We look for the biaxial strain in the (0001) plane at which Zn2TeS (P3m1) has a phonon-limited hole mobility at 300 K in the strained plane of 162 cm²/(V s) (to within 3 cm²/(V s)), using PBEsol in Quantum ESPRESSO. For the mobility, the bands were fitted to HSE06 in VASP, and the electron–phonon couplings come from a GGA in Quantum ESPRESSO. Runs can be performed at 0, +1, +2 and +3 %, but not at any intermediate setting.

A first run at 0 % gives 215 cm²/(V s). A value that is too high at an end setting leaves only one direction open. Moving that way, we try +2 % next and find 182 cm²/(V s).

A linear estimate from the last two results points to about +3.2 %, so we run at +3 % and obtain 164 cm²/(V s). This is within the tolerance, so the search ends here after three runs.